The biaxial strain in the (0001) plane is sought at which ScInN2 (R-3m) has a mean nearest-neighbour distance of 2.260 Å, with a tolerance of 0.001 Å. Calculations with PET-OMat-S+D3(BJ) in UPET decide the question. Only the settings -0.75, 0, +0.75 and +1.5 % can be computed.

A first calculation at 0 % returns 2.268 Å. It is known that stretching a crystal usually moves its atoms apart. With the present value too high, the next run uses -0.75 % and gives 2.260 Å. With this result the target of 2.260 Å is reached within the tolerance, and the search stops.